We search for the biaxial strain in the (0001) plane at which the mean nearest-neighbour distance of Sb2TeSe2 (R-3m) reaches 2.8889 Å within 0.0010 Å, using PBE+D3(BJ) calculations in VASP 6.6.1. The available settings are limited to 0, +1, +2 and +3 %.

The search begins at 0 %, which gives 2.8803 Å. The current value is too low. Since stretching a crystal usually moves its atoms apart, the next run uses +2 % and gives 2.8987 Å. The last two runs define a straight line that meets the target at about +0.9 %. We therefore calculate at +1 %, the nearest option, which gives 2.8895 Å. This value is within the tolerance, which ends the search.